Searching crystals of space group P-4m2 for a given maximum zone-centre phonon frequency without LO shift

Here's a search through 11 crystals of space group P-4m2 for a maximum zone-centre phonon frequency without LO shift of 374.29 cm⁻¹ (tolerance 10.00 cm⁻¹). Each maximum zone-centre phonon frequency without LO shift is a vdW-DF-cx calculation in SIESTA, done one candidate at a time.

From earlier calculations we already know the volume per atom of every candidate:

| candidate | volume per atom (Å³) |
|---|---|
| Cu2AsF | 15.0 |
| Cd2SeS | 27.2 |
| In2SbP | 30.7 |
| In2SbN | 24.5 |
| In2SbAs | 32.1 |
| Si7Sn | 22.2 |
| ZrGeO4 | 10.7 |
| GaTlSb2 | 33.6 |
| GeSnPb2 | 35.9 |
| ZrPCl | 21.2 |
| TlNiSb2 | 29.4 |

The earlier results for crystals of space group P-4m2 point to a trend: a larger volume per atom mostly goes along with a lower maximum zone-centre phonon frequency without LO shift. That's what guides the choice here. Starting with TlNiSb2, the calculated maximum zone-centre phonon frequency without LO shift is 270.20 cm⁻¹. That's below the target. Next is Si7Sn, whose volume per atom is smaller at 22.2 Å³, and it gives 489.80 cm⁻¹. From the last two results, a linear estimate gives a volume per atom of about 26.0 Å³. Of the remaining crystals, Cd2SeS is nearest with 27.2 Å³. Its result is 255.17 cm⁻¹. Going by a straight line through the last two results, the target sits at roughly 24.7 Å³ in volume per atom. Next is In2SbN (24.5 Å³), the closest match left, at 380.86 cm⁻¹. This crystal fits 374.29 cm⁻¹, which means the search is over after four runs.